## Finding a crystal with a set longitudinal speed of sound among crystals of space group R32

The task is to find, among 12 crystals of space group R32, one whose longitudinal speed of sound is 8.3 km/s, within 0.2 km/s. Candidates are calculated one after another with MACE-MPA-0 in MACE. From earlier calculations, the volume per atom of each candidate is already known:

```
candidate,volume per atom (Å³)
Ba3Al3Si2Ge,27.7
ScIn3O6,12.9
Ta2MoN3,10.6
Ga3InB4O12,9.8
Sc5BN6,12.6
HfCdO3,13.5
LiCuPt2O6,10.5
LiAgBi2O6,13.6
LiMgOs2O6,10.4
Al3InO6,9.8
LiCuBi2O6,13.3
Sc3BiO6,13.1
```

Among crystals of space group R32, a larger volume per atom has mostly gone with a lower longitudinal speed of sound in earlier results, and this guides which candidate we try. Candidate one: Sc5BN6. Result: 8.0 km/s. Because the result is too low, Ta2MoN3 is calculated next. Its volume per atom of 10.6 Å³ is smaller, and it yields 6.7 km/s. Ta2MoN3 does not follow the rule of thumb: its result lies further from the target. Other things besides the volume per atom matter, and the search continues. Because the result is too low, Al3InO6 is calculated next. Its volume per atom of 9.8 Å³ is smaller, and it yields 8.4 km/s. This is the crystal we were looking for, so the search ends here.